Suppose a bulk modulus of 191.01 GPa is required, within 6.00 GPa. Which of 10 crystals of four elements provides it? We calculate candidates one at a time, using UPET with PET-OMat-S. The mean nearest-neighbour distance of each candidate is known from earlier calculations and is listed in the table below.

| candidate | structure | mean nearest-neighbour distance (Å) |
|---|---|---|
| ZnCd2WN4 | Pc | 2.0057 |
| Hf2Fe8WMo | P3m1 | 2.5091 |
| CaLiAlAs2 | Pmmm | 2.6754 |
| TiCo4Ni3Si4 | Pm | 2.3282 |
| Cd6Te3Se2S | P31m | 2.6872 |
| TiFe2RuO6 | R3 | 1.9736 |
| Al2GaIn5Te8 | C2 | 2.8505 |
| Fe6RuOsC8 | R3 | 1.9249 |
| Sc3AlGa2N6 | Cm | 1.9885 |
| Mg2ZnTe2S | P3m1 | 2.6074 |

Since earlier results for crystals of four elements show that a larger mean nearest-neighbour distance mostly comes with a lower bulk modulus, the mean nearest-neighbour distance serves as a guide. The first candidate is Fe6RuOsC8, whose bulk modulus comes out as 205.25 GPa. Too high, then. Next is Sc3AlGa2N6, whose mean nearest-neighbour distance of 1.9885 Å is larger, and it yields 129.12 GPa. Drawing a straight line through the last two points suggests a mean nearest-neighbour distance of roughly 1.9368 Å. We take TiFe2RuO6, with 1.9736 Å, and obtain 187.95 GPa. Here we have found the crystal in question, and no further run is needed.